At which pressure does the volume per atom of GaIn3Pt2 (P-4m2) come to 21.15 Å³, to within 0.04 Å³? We answer this question with PBE calculations in GPAW 26.7.0. The admissible settings for a run are 0, 1.5, 3 and 4.5 GPa. No other values can be treated.

At 0 GPa, the initial run gives 21.46 Å³. We know from physics that pressure lowers the volume per atom. With the present value too high, the appropriate next setting is 1.5 GPa, and the calculation there gives 21.14 Å³. This agrees with the target within the tolerance, and the search concludes. Interpolated between the runs, the setting for exactly 21.15 Å³ is about 1.45 GPa.